Our task is to find, among 11 crystals that contain scandium, a crystal whose minimum direct gap is 1.04 eV, within 0.10 eV. We use PBE in VASP and calculate one candidate after another.

Before we start, it helps to look at the formation energy of each candidate. These values come from earlier calculations:

```
candidate   structure  formation energy (eV/atom)
Y2Sc3In2N7       Imm2                     -1.1718
YScAl2N4           Cm                     -1.3135
ScBiSeO2         I4mm                     -1.8856
LuScAl2O6         R32                     -3.2402
SrSc2TiO6         R32                     -3.0930
ScTlTeSe          R3m                     -1.0794
ScAuO3           C2/c                     -1.7374
ScAl2GaN4          Cm                     -1.1586
Na3ScBr4F2     I4/mmm                     -2.1391
Rb3ScI6         Fm-3m                     -1.4722
Sc4InB2N7          Cm                     -0.9575
```

To choose well, we use what earlier results show for crystals that contain scandium, namely that a higher formation energy mostly comes with a smaller minimum direct gap. For ScTlTeSe, the first one we try, the minimum direct gap is 0.87 eV. Too low. So we look for a lower formation energy and choose Y2Sc3In2N7, at -1.1718 eV/atom. Its result is 0.98 eV. So this is the crystal we were looking for, and the search stops here after two runs.